Tuning the lattice parameter c of Al3GaAs3P (Pm) by share of As replaced by Sb

Using UPET 0.3.1 with PET-OMAD-S, we change the share of As replaced by Sb for Al3GaAs3P (Pm) until its lattice parameter c lies within 0.020 Å of 7.296 Å. Runs can be done only at 0, 33.3, 66.7 and 100 %.

At 33.3 %, the first result is 7.024 Å.
Too low. With a single point the direction is unknown, so we try 66.7 %, which gives 7.155 Å.
Right direction, too small a step. The next run is further on, at 100 %, and gives 7.300 Å.
The result is close enough to 7.296 Å, and the search ends here.
Between the runs, interpolation gives about 99.1 % for a value of exactly 7.296 Å.

For reference, the following table collects the runs described above in the order in which they were made.

```
share replaced (%)  c (Å)
33.3                7.024
66.7                7.155
100                 7.300
```